Search over biaxial strain in the (110) plane for a target volume per atom of AlP (zinc blende)

The aim is a volume per atom of 20.220 Å³ for AlP (zinc blende), within 0.070 Å³, and the biaxial strain in the (110) plane needed for it is determined by calculation (PBE, GPAW). The choice of setting is confined to -2.4, -1.2, 0, +1.2 and +2.4 %, as runs cannot be performed anywhere else.

A first run was made at +1.2 %, giving 21.283 Å³. Because stretching a crystal usually gives it more volume, a value that is too high indicates on which side the next setting should lie. The run is therefore made with -1.2 %. It gives 20.587 Å³.

The linear estimate based on the last two runs is about -2.5 %. Since -2.4 % is the nearest available setting, it was chosen, giving 20.260 Å³. This agrees with the target of 20.220 Å³ within the tolerance. The search is therefore completed, after three runs.

For reference, the runs are tabulated below in the sequence in which they were performed.

```
strain (%),volume per atom (Å³)
1.2,21.283
-1.2,20.587
-2.4,20.260
```